Searching crystals that contain scandium for a wanted bulk modulus

Among 9 crystals that contain scandium, I'm looking for one whose bulk modulus comes to 190.9 GPa, within 5.0 GPa. Method: PET-OMAD-S in UPET, one candidate per run. We already have the formation energy for all candidates from earlier calculations:

| candidate | structure | formation energy (eV/atom) |
|---|---|---|
| Sc2AlGaSe6 | R3 | −1.1002 |
| ScTaGa2Si2 | C2 | −0.3582 |
| Sc2AlGaN4 | P3m1 | −1.3381 |
| NaSc2HgTe4 | P4/mmm | −0.8239 |
| YSc3As4 | R-3m | −1.4514 |
| ScAl3 | Cu3Au type | −0.4688 |
| YSc3Al3N7 | R3m | −1.6364 |
| ScCuSn | half-Heusler | −0.6093 |
| NaScPd2 | P4/mmm | −0.5354 |

For crystals that contain scandium, previous results show the bulk modulus is mostly lower where the formation energy is higher. We use this to pick the next candidate.

First candidate: Sc2AlGaSe6. Its bulk modulus comes out at 71.5 GPa. That's too low, so next is a crystal with a lower formation energy: YSc3Al3N7, at −1.6364 eV/atom. It gives 209.2 GPa. The last two results, joined by a straight line, point to a formation energy of about −1.5651 eV/atom. Among the candidates left, YSc3As4 is nearest, with −1.4514 eV/atom, and gives 83.0 GPa. Nothing found after three runs. The goal was 190.9 GPa, and the results point to a formation energy somewhere between −1.6364 eV/atom and −1.4514 eV/atom. No candidate left to try sits in that range. The nearest value came from YSc3Al3N7, with 209.2 GPa.